The task is to find the biaxial strain in the (001) plane at which TaNbAl2O8 (Cm) has a band gap of 3.52 eV, to within 0.02 eV. The answer is sought through PBE calculations in GPAW 26.7.0. The available runs are limited to the settings -3, -2, -1 and 0 %.

At 0 %, the starting point, the result is 3.14 eV. The search began at the end of the range. That first value was too low. So the remaining settings all lie on one side. Next comes −2 %, which gives 3.46 eV. Further along in the same direction, at −3 %, the result is 3.51 eV. This falls within the tolerance of the target, so the search ends.

Table of runs, in order of execution:

\begin{tabular}{lr}
\hline
strain (\%) & band gap (eV) \\
\hline
0 & 3.14 \\
-2 & 3.46 \\
-3 & 3.51 \\
\hline
\end{tabular}